# Search for a given band gap in crystals of space group Imm2 that contain oxygen

Target: a band gap of 2.10 eV, within 0.10 eV, among 10 crystals of space group Imm2 that contain oxygen. Candidates are computed in turn with PBE in GPAW 26.7.0.

The table lists the volume per atom of each candidate, as known from earlier calculations.

| candidate | volume per atom (Å³) |
|---|---|
| BaSrHf2O6 | 14.522 |
| ZrTi2NbO8 | 11.617 |
| HfAl2PbO6 | 10.897 |
| BaSrZr2O6 | 14.609 |
| Zn3TeO2 | 16.566 |
| BaSrCuO3 | 16.368 |
| Zn3SO2 | 14.541 |
| Zn3SeO2 | 15.315 |
| Sr2RuS2O2 | 18.546 |
| Zr2HfGeO8 | 12.151 |

Among crystals of space group Imm2 that contain oxygen, those whose volume per atom is larger have mostly shown a smaller band gap in earlier results. The search uses this as a guide.

The first candidate, Zn3SO2, gives 0.48 eV. To go up, the next choice is Zr2HfGeO8, whose volume per atom of 12.151 Å³ is smaller. It gives 2.11 eV. This crystal is the one the search was looking for.